We search for the strain along [100] under uniaxial stress at which the minimum direct gap of YInN2 (C2/m) reaches 0.687 eV within 0.003 eV, using PBEsol calculations in Quantum ESPRESSO 7.5. The available settings are limited to -2, -1, 0, +1 and +2 %.

A first run at +1 % gives a value of 0.590 eV. The result lies below the target, so we probe -1 % to see which way the value moves. This run gives 0.681 eV. Since the previous step falls short, we proceed in the same direction to -2 %, which yields 0.689 eV. This value is within the tolerance, which ends the search.